To find which of 11 films with (11-20) faces came to a surface energy of 0.992 J/m², within 0.080 J/m², candidates were calculated singly in GPAW with PBEsol.

The following table lists the mean nearest-neighbour distance of every candidate, as obtained in earlier calculations.

| candidate | crystal structure | film | mean nearest-neighbour distance (Å) |
|---|---|---|---|
| AlB2(11-20) | P6/mmm | 10.5 Å | 1.9141 |
| Co3Ge2(11-20) | P-6m2 | 3.9 Å | 2.3852 |
| Si7C(11-20) | P3m1 | 5.4 Å | 2.1661 |
| MgZnTe2(11-20) | R3m | 4.4 Å | 2.5993 |
| SrCdF4(11-20) | R-3m | 5.9 Å | 2.3064 |
| TaNbC2(11-20) | P-6m2 | 5.5 Å | 2.0732 |
| Al2TeC(11-20) | R3m | 9.0 Å | 2.1038 |
| Al2PN(11-20) | P3m1 | 6.9 Å | 1.9688 |
| InTlS2(11-20) | R-3m | 3.8 Å | 2.6192 |
| MgBi(11-20) | WC type | 7.3 Å | 3.0452 |
| TaB2(11-20) | P6/mmm | 4.6 Å | 1.9758 |

For films with (11-20) faces, earlier results indicated that the surface energy was mostly lower where the mean nearest-neighbour distance was larger. This rule guided the search. InTlS2(11-20) was calculated first. Its surface energy was 0.234 J/m². A candidate with a smaller mean nearest-neighbour distance was needed because the result was too low. SrCdF4(11-20), with 2.3064 Å, gave 0.536 J/m². To raise the value, Si7C(11-20) was calculated next, its mean nearest-neighbour distance being 2.1661 Å and thus smaller. The result was 0.953 J/m². As this crystal met the target of 0.992 J/m², it was taken as the result of the search.